Calculations with rev-vdW-DF2 in VASP are used to determine the biaxial strain in the (0001) plane at which the mean nearest-neighbour distance of HfReSe2S2 (P-6m2) equals 2.5621 Å, within 0.0020 Å. The settings at which a calculation may be performed are restricted to 0, +1.2, +2.4 and +3.6 %.

A first run is made at 0 %, and a value of 2.5398 Å is obtained. It is known that stretching a crystal usually moves its atoms apart. With the current value too low, the setting is therefore moved to +1.2 %, and 2.5510 Å is obtained. Drawing a straight line through the two most recent results places the target at about +2.4 %. The calculation is carried out at +2.4 %, the setting closest to this, giving 2.5629 Å. The result agrees with the target within the tolerance, so the search is stopped after three runs.